### Screening crystals of two elements by volume per atom

This search asks which of 9 crystals of two elements has a volume per atom of 22.71 Å³ to within 0.80 Å³. Candidates are calculated one by one with PBE, using VASP 6.6.1. We already know the mean atomic mass of all candidates. It is listed here.

```
candidate        mean atomic mass (u)
Ru3B2 (P1)                         65
CdSe4 (P2_1/c)                     86
WCl5 (F-43m)                       60
Si2B3 (C2/m)                       18
Si4N (P1)                          25
KAs3 (I4/mmm)                      66
MgTe4 (Pm-3m)                     107
PtGe (P4/nmm)                     134
AsI (CsCl type)                   101
```

Among crystals of two elements, a higher mean atomic mass has in earlier results mostly gone with a larger volume per atom, and we use this to pick the next candidate.

We start with Ru3B2, which gives 11.12 Å³. That falls short. A crystal with a higher mean atomic mass is next, namely MgTe4 at 107 u, giving 38.20 Å³. From the last two results, a linear estimate suggests a mean atomic mass of about 83 u. We take CdSe4, the nearest remaining crystal at 86 u, and get 30.37 Å³. Linear estimation from the last two results points to a mean atomic mass of about 65 u. Next is KAs3, closest at 66 u, giving 22.65 Å³. This crystal meets the target of 22.71 Å³, so the search stops after four runs.